The question now is at which share of In replaced by Al the volume per atom of In6AsP5 (R3) reaches 21.5 Å³, to within 0.3 Å³. I answer it with PBE calculations in VASP. The runs I have available cover 0, 16.7, 50, 83.3 and 100 % and nothing in between.

I begin at 16.7 %, which gives 25.9 Å³. Too high, then. I do not yet know which way to move, so I try 50 %, which gives 23.9 Å³. Drawing a straight line through the last two results, I expect the target near 90 %. I take the closest available setting, 83.3 %, and get 22.1 Å³. The linear estimate from the last two runs is about 94 %. The nearest setting I can use is 100 %, and there I obtain 21.3 Å³. The result lies within the tolerance of the target, so I am done after four runs.